The aim of this search is to find the biaxial strain in the (0001) plane at which the density of Mo2SeS3 (P3m1) reaches 5.855 g/cm³, within 0.030 g/cm³. The question is answered with PBE+D3(BJ) calculations in VASP. For this question, the available settings are -3, -1.5, 0, +1.5 and +3 %. Runs at any setting in between cannot be made.

The search begins at 0 %, where the result is 5.694 g/cm³.

Stretching a crystal usually lowers its density, as is known from physics. With the current value too low, this fixes the side on which the next setting lies, and -1.5 % was therefore run. Its result was 5.838 g/cm³.

This result lies close enough to the target, so no further runs are needed.